## GaN (zinc blende): finding the biaxial strain in the (001) plane that gives the wanted density

Aim: find the biaxial strain in the (001) plane at which GaN (zinc blende) has a density of 5.877 g/cm³, within 0.006 g/cm³. The runs use MACE-MPA-0 in MACE. Runs can only be done at -0.75, 0, +0.75 and +1.5 %. Nothing in between is available.

At 0 % the calculation returns 5.952 g/cm³. Current result too high. Physically, stretching a crystal usually lowers its density. That points towards +0.75 %, which returns 5.912 g/cm³.

A straight line through the last two runs reaches the target at about +1.41 %. The nearest setting available is +1.5 %, which gives 5.874 g/cm³. This meets the target of 5.877 g/cm³ to within the tolerance, and the search ends.